Screening crystals that contain titanium by shear modulus

Which of 12 crystals that contain titanium has a shear modulus of 95.8 GPa, within 3.0 GPa? The shear modulus is calculated one candidate at a time with MACE-MPA-0 in MACE.

For each candidate, the volume per atom from earlier calculations is shown in the table.

```
candidate      structure  volume per atom (Å³)
TiVSi4              F222                  13.2
TiSiGeSnO8            P1                  19.0
Ti5C2N3             Immm                   9.8
HfTiTaN3           P-3m1                  10.7
TiWSiC               R3m                  12.9
ZrHf2TiO2           C2/m                  14.9
TiWSi4              Cmmm                  13.4
SrTi2SnO6          Fm-3m                  12.3
Ti3Co2NiSi2Ge         Pm                  13.3
HfTi4RuC2N4           C2                  10.0
Ti2Nb2CN              Pm                  13.3
TiTaMo2             P2/m                  16.4
```

Among crystals that contain titanium, earlier results link a larger volume per atom to a lower shear modulus in most cases. We use this to choose.

The search begins with TiWSiC. The calculated shear modulus is 76.5 GPa. This is too low. A crystal with a smaller volume per atom is next: HfTiTaN3, with 10.7 Å³. It gives 108.7 GPa. The linear estimate for the volume per atom is about 11.6 Å³. SrTi2SnO6 comes closest among the remaining candidates, at 12.3 Å³. Result: 96.6 GPa. This is the crystal sought. The search ends after three runs.